Problem: which of 10 crystals that contain arsenic has a volume per atom of 12.223 Å³, within 0.200 Å³? I calculate the volume per atom with PBE+D3(BJ) in VASP 6.6.1, one candidate at a time. The mean atomic mass of each candidate is already known and listed below.

```
candidate            mean atomic mass (u)
Sb4AsTe4Br (Cm)                    115.23
In3CuAs2Se2 (P-4m2)                 89.47
Zn2AsI (P3m1)                       83.15
NbAsTe2Se2 (P-6m2)                  96.83
Sb2AsBr2Cl (Pmn2_1)                 85.62
HfAsI (P3m1)                       126.77
GeSbAsSe4 (R3m)                     83.60
AsPTe2Se (R3m)                      88.01
InB3As2N6 (P3m1)                    31.76
BaAgAs (P6_3/mmc)                  106.71
```

Among crystals that contain arsenic, a higher mean atomic mass has mostly gone with a larger volume per atom in earlier results, and this guides my choice.

For NbAsTe2Se2, my first candidate, I obtain 23.606 Å³. Too high. I move to a lower mean atomic mass and choose InB3As2N6 (31.76 u), which gives 12.194 Å³. With this I have found the crystal for the target of 12.223 Å³ after two runs.